### Finding a target ionisation energy among films with (11-20) faces

Question: which of these 9 films with (11-20) faces reaches an ionisation energy of 6.18 eV, within 0.04 eV? We answer it with r2SCAN in VASP 6.6.1, one candidate per run. Before these calculations, the structures were relaxed with a different method, PBEsol.

We already know the band gap of every candidate from earlier calculations:

```
candidate         crystal structure    film  band gap (eV)
Cd2AsCl(11-20)                 P3m1   4.4 Å          2.118
Zn3CdHgS5(11-20)                R3m   7.8 Å          2.076
Ga5SbAs4(11-20)                 R3m   6.1 Å          0.370
AlBSbAs(11-20)                  R3m   3.8 Å          1.535
AlInAsP(11-20)                  R3m   6.1 Å          0.725
Al2O3(11-20)                   R-3c   4.8 Å          3.628
Al4GaP5(11-20)                  R3m   5.8 Å          0.649
Al2AsP(11-20)                   R3m  17.7 Å          1.303
In2AsN(11-20)                   R3m   7.7 Å          0.462
```

Which candidate comes next? For films with (11-20) faces, earlier results help. A larger band gap there mostly means a higher ionisation energy.

The first candidate is AlInAsP(11-20). The calculation gives 5.52 eV.

This is too low. So we pick a crystal with a larger band gap: Zn3CdHgS5(11-20), with 2.076 eV. It gives 6.21 eV.

This matches the target of 6.18 eV. The search ends here.